**Target density for MgGeN2 (P3m1): scan of biaxial strain in the (0001) plane**

Which biaxial strain in the (0001) plane gives MgGeN2 (P3m1) a density of 4.348 g/cm³ within 0.010 g/cm³? Runs with r2SCAN in VASP 6.6.1 answer this. Runs are possible only at 0, +1, +2 and +3 %.

At +1 % the value is 4.280 g/cm³.

Current value: too low. Because stretching a crystal usually lowers its density, the search moves to 0 % and obtains 4.346 g/cm³. That matches 4.348 g/cm³ within tolerance, and the search stops here, after two runs.